Calculations with PBEsol in the unnamed code are used to track down the biaxial strain in the (0001) plane at which the mean nearest-neighbour distance of Na6S5O (P31m) comes to 2.2640 Å, allowing a margin of 0.0005 Å. Runs are available at -1.5, -1, -0.5 and 0 % and at no other settings.

The search begins at 0 %, where the result is 2.2672 Å. So far the result is too high. Physics offers a guide here: stretching a crystal usually moves its atoms apart. Following that hint, the next run uses −0.5 % and yields 2.2638 Å.

That falls inside the tolerance, which brings the search to a close. Interpolation suggests that precisely 2.2640 Å corresponds to a setting of about −0.471 %.